## Solving for the pressure at which ZnCuSn2O6 (R3) reaches a target mean nearest-neighbour distance

The pressure is varied for ZnCuSn2O6 (R3). The aim is a mean nearest-neighbour distance of 2.00 Å, with a tolerance of 0.01 Å. The unnamed code computes each run with PBE. The available settings are 0, 4, 8 and 16 GPa. No others can be used.

First run: at 8 GPa, the value is 2.03 Å.

The value so far is too high. We know that pressure usually brings the atoms closer together. The next setting is therefore 16 GPa. It gives 2.00 Å.

The target of 2.00 Å is met within the tolerance. The search stops here.